I wanted to find out which of 12 crystals of space group Cm that contain nitrogen had a longitudinal speed of sound of 7.071 km/s, within 0.200 km/s. The candidates were calculated one at a time with PET-MAD-S 1.6 in UPET 0.3.1. The following table gives the mean nearest-neighbour distance of the candidates, which had been calculated earlier.

```
candidate	mean nearest-neighbour distance (Å)
B8PN7	1.5768
Al3Ga2InP2N4	2.0229
Al2GaPN2	1.9864
Al2GaAsN2	2.0066
Al2GaSbN2	2.0467
Ta4VCN4	2.1707
Ga2B3N5	1.6358
YGaN2	2.0121
Y3ScGa2N6	2.0637
TiRuCN	2.0203
Ta2Nb2N5	2.1037
AlInSbN	2.1753
```

Earlier results for crystals of space group Cm that contain nitrogen showed that those with a larger mean nearest-neighbour distance mostly had a lower longitudinal speed of sound, and this was used to guide the choice of candidates.

1. The first candidate was AlInSbN, with a calculated longitudinal speed of sound of 3.900 km/s.
2. The value was too low. The next candidate therefore had a smaller mean nearest-neighbour distance: Al2GaPN2, with 1.9864 Å, which gave 8.422 km/s.
3. The last two results, joined by a straight line, pointed to a mean nearest-neighbour distance of about 2.0428 Å. The next candidate was therefore Al2GaSbN2, with 2.0467 Å, and it gave 6.483 km/s.
4. From a straight line through the last two results, the target corresponded to a mean nearest-neighbour distance of about 2.0284 Å. Among the candidates left, Al3Ga2InP2N4 was nearest at 2.0229 Å. Its result was 7.226 km/s.

Since this was close enough to 7.071 km/s, this crystal was the one looked for and the search ended after four runs.